The task is to find the pressure at which HfSn3SeS7 (P3m1) has a minimum direct gap of 0.965 eV, within 0.010 eV. For this, calculations are made with PBE+D3(BJ) in VASP 6.6.1. It should be kept in mind that runs are possible at 0, 1.5, 3, 4.5 and 6 GPa and at no other settings.

First, the calculation is run at 0 GPa, giving 1.216 eV.

A value that is too high was found at the first setting, which lies at the edge of the available range. All remaining candidates are on one side of it. 3 GPa is therefore chosen, and the result is 1.089 eV.

A linear estimate from the last two runs puts the target at about 5.9 GPa. Since the nearest setting that can be used is 6 GPa, the next run is made there. It gives 0.963 eV.

The target is therefore met within the tolerance, and the search ends here after three runs.